Search over biaxial strain in the (001) plane for a set in-plane stress in YSe (rock salt)

Aim: find the biaxial strain in the (001) plane at which YSe (rock salt) has an in-plane stress of -2.844 GPa, within 0.500 GPa. The runs use r2SCAN in VASP. Worth bearing in mind that runs are limited to -2.4, -1.2, +1.2 and +2.4 %.

We begin at -2.4 %, which gives -6.278 GPa. Current result too low. Physically, more stretching needs more tensile stress. That points towards -1.2 %, which returns -2.872 GPa. That is near enough to -2.844 GPa. Search finished after two runs.